The search is for a crystal among 10 crystals of space group R3m whose longitudinal speed of sound is 3.618 km/s within 0.100 km/s. Calculations with PET-OMat-S in UPET 0.3.1 are done for one candidate at a time. The following table lists the mean atomic mass of the candidates, which is known beforehand.

\begin{tabular}{lr}
\hline
candidate & mean atomic mass (u) \\
\hline
MgZnTeSe & 74 \\
ZnHgTeS & 106 \\
GdYPt2Pb2 & 175 \\
Nb3CN & 61 \\
YSc2Al2N5 & 30 \\
Al4Ga3As2N5 & 38 \\
V2NiPdSi2 & 54 \\
Ti2Al2Cu & 43 \\
TiNbSiC & 45 \\
Ti4Co7Si3Ge3 & 53 \\
\hline
\end{tabular}

For crystals of space group R3m, earlier results show that a higher mean atomic mass mostly goes with a lower longitudinal speed of sound. This was used to guide the choice.

1. The search begins with Ti2Al2Cu. Its longitudinal speed of sound comes out as 5.408 km/s.
2. This is too high, so a crystal with a higher mean atomic mass is taken next: MgZnTeSe, with a mean atomic mass of 74 u. It gives 3.938 km/s.
3. The value is too high. A candidate with a higher mean atomic mass, ZnHgTeS at 106 u, was calculated next and yields 3.350 km/s.

The search is concluded without a match. Based on the results so far and the selection rule used, the sought crystal should have a mean atomic mass between 74 u and 106 u, but none of the untried candidates falls in that range. The closest result, 3.350 km/s, was obtained for ZnHgTeS.